The aim is to find the strain along [001] under uniaxial stress at which ScAlN2 (Cm) has an effective electron mass of 0.799 mₑ, to within 0.030 mₑ. I use r2SCAN in VASP 6.6.1. I can run calculations only at the following settings: -3, -1.5, 0, +1.5 and +3 %.

At 0 %, the result is 1.018 mₑ. This is too high. A single run does not tell me the direction, so I add a run at +1.5 % and get 1.179 mₑ. A straight line through the last two runs reaches the target at about -2.0 %. The nearest available setting is -1.5 %, which gives 0.900 mₑ. Fitting a straight line to the last two runs, I expect the target near -2.6 %. The run at -3 %, the nearest option, gives 0.813 mₑ. It matches the target of 0.799 mₑ within the tolerance. Search complete.